## Determination of the pressure at which Co2Cu4PdPt (P4mm) attains a prescribed maximum atomic spin moment

The pressure at which the maximum atomic spin moment of Co2Cu4PdPt (P4mm) attains 1.71 μB, to within 0.01 μB, is to be determined. For this purpose, calculations are carried out with PBE using VASP. The settings open to calculation are restricted to 0, 5, 10 and 15 GPa.

At 0 GPa, the first run yields 1.78 μB. A value that is too high was obtained in the first run, which used the end point of the range of settings. The remaining settings all lie on one side of it, and 5 GPa is taken next. It gives 1.74 μB. If the last two runs are joined by a straight line, the target is reached at about 8.8 GPa. The nearest setting that can be used is 10 GPa, where the value is 1.71 μB. The tolerance is thereby met, and no further runs are needed.